Candidates are taken from 11 crystals of space group Pm and calculated one by one with the unnamed plane-wave code at the PBE+D3(BJ) level, until one has a formation energy within 0.020 eV/atom of −0.509 eV/atom.

Earlier calculations give the following volume per atom for each candidate.

| candidate | volume per atom (Å³) |
|---|---|
| W4Se7S | 19.6 |
| BiSb3Te3Se3 | 29.3 |
| VBiP2Br2 | 23.7 |
| TaSnSe2S2 | 23.0 |
| As2SeSBrCl | 23.7 |
| In8Se5S3 | 28.4 |
| Ti4Te3Se5 | 23.1 |
| Mo4Te3Se5 | 21.5 |
| CrWO6 | 15.0 |
| ReMoS4 | 17.0 |
| Sc2InBiTe6 | 30.3 |

Earlier results for crystals of space group Pm show that those with a larger volume per atom mostly have a higher formation energy. This guides the choice of candidates.

1. First calculated: VBiP2Br2, with a formation energy of −0.259 eV/atom.
2. This is too high, so a crystal with a smaller volume per atom is next: Mo4Te3Se5, with 21.5 Å³. It gives −0.510 eV/atom.

This is the crystal being searched for, and the search ends.